The question here is at which pressure the lattice parameter a of HfSn3O8 (P2) reaches 4.7766 Å, within 0.0020 Å. I answered it with r2SCAN calculations in VASP 6.6.1. Keep in mind that we can run it at 0, 3, 6 and 12 GPa, and at no other setting.

At 0 GPa, the first calculation gave 4.7940 Å.
The value so far is too high. Since pressure usually shortens the lattice parameters, the next setting belongs on the side that corrects this, so I tried 6 GPa, which gives 4.7641 Å.
A straight line through the last two runs reaches the target at about 3.5 GPa. The nearest setting available is 3 GPa, which gave 4.7777 Å.
This result is close enough to 4.7766 Å, so no further runs are needed. The search took three runs in total.